The aim is to find the biaxial strain in the (0001) plane at which Y3Sc2InN6 (P3m1) has a minimum direct gap of 1.08 eV, to within 0.01 eV. Each run uses PBE in VASP. Results can be obtained at -1, -0.5, 0, +0.5 and +1 %, but not at intermediate settings.

The first run, at -0.5 %, gives 1.01 eV. A second point is needed, as the first is too low and says nothing about the trend. At 0 % the value is 1.04 eV. By a linear estimate from the two most recent runs, the target lies at about +0.67 %. At +0.5 %, the nearest available setting, the result is 1.08 eV. The target was 1.08 eV. This result is within the tolerance, so no further run is needed.

All runs are collected in the following table, in chronological order.

```
strain (%)	minimum direct gap (eV)
-0.5	1.01
0	1.04
0.5	1.08
```